Of 12 crystals that contain europium, we looked for one with a mean nearest-neighbour distance of 2.750 Å to within 0.040 Å, calculating the mean nearest-neighbour distance with SevenNet-l3i5 in SevenNet 0.13.0 for one candidate at a time.

The mean atomic mass was already known for each candidate and is listed below.

| candidate | mean atomic mass (u) |
|---|---|
| SrEuTi2O6 (Fm-3m) | 43.13 |
| Ba3EuSi8 (Cmmm) | 65.72 |
| Eu2TeS (P4/mmm) | 115.90 |
| EuPd2AsP (P4mm) | 94.14 |
| EuSiN2 (P3m1) | 52.01 |
| Eu3Te2S (P-3m1) | 123.86 |
| Eu4Cl5F3 (P-43m) | 70.17 |
| EuAl4 (I4/mmm) | 51.98 |
| NaEuCd2 (P4/mmm) | 99.94 |
| EuAl9CoPd (P-6m2) | 46.68 |
| Eu2Sc2As2C (P-6m2) | 79.38 |
| EuAl2In2 (Imm2) | 87.11 |

The choice was guided by earlier results for crystals that contain europium: a higher mean atomic mass mostly went with a larger mean nearest-neighbour distance.

The mean nearest-neighbour distance of EuAl2In2, the first candidate, was 2.855 Å. To bring the value down, we picked Eu4Cl5F3, with a lower mean atomic mass of 70.17 u, and obtained 2.838 Å. Too high: the next choice was Ba3EuSi8, whose mean atomic mass was lower at 65.72 u. The result was 2.715 Å. This was the crystal the search had been looking for, found after three runs.